The task: find the strain along [100] under uniaxial stress at which SrSnS3 (Pnma) has a band gap of 1.708 eV, within 0.010 eV. We calculate with HSEsol in VASP. Before these calculations, we relax the crystal structures with PBEsol. Runs are available at 0, +1.5, +3 and +4.5 % and at no other setting, so the answer must be one of these.

Our first setting is +3 %. It gives 1.614 eV. Too low. With only one run we lack a direction, so we calculate at 0 % and find 1.451 eV.

A linear estimate from the last two runs points to about +4.7 %. We run at +4.5 %, the closest setting we have, and get 1.713 eV. We are now within the tolerance, so no further run is needed. The search takes three runs in total.